This search looks for the share of Ge replaced by Ti that brings the volume per atom of GeO2 (Pbcn) to 10.2 Å³ (tolerance 0.1 Å³). Calculations use PET-MAD-S 1.6 in UPET 0.3.1. The available settings are limited to 0, 25, 50, 75 and 100 %, and the answer must be sought among these.

Run 1 at 25 % gives 9.4 Å³.

Too low so far. To see which direction helps, a second run at 50 %: 9.7 Å³.

Going by a linear estimate, about 92 %. The nearest setting is 100 %, giving 10.2 Å³.

That matches 10.2 Å³ within the tolerance. Search finished.